### Tuning the density of WSiC2 (P3m1) by adjusting the biaxial strain in the (0001) plane

Which biaxial strain in the (0001) plane gives WSiC2 (P3m1) a density of 8.63 g/cm³, within 0.02 g/cm³? To find out, we ran PBEsol calculations in GPAW 26.7.0 at several settings. We were able to run the calculations at -3.6, -2.4, -1.2 and 0 %, and at no other settings.

We begin at 0 %, which yields 8.48 g/cm³. Because stretching a crystal usually lowers its density, a result that is too low tells us which side of the range to try next. We therefore choose -1.2 % and obtain 8.64 g/cm³. This is within the tolerance, and the search ends with two runs in total.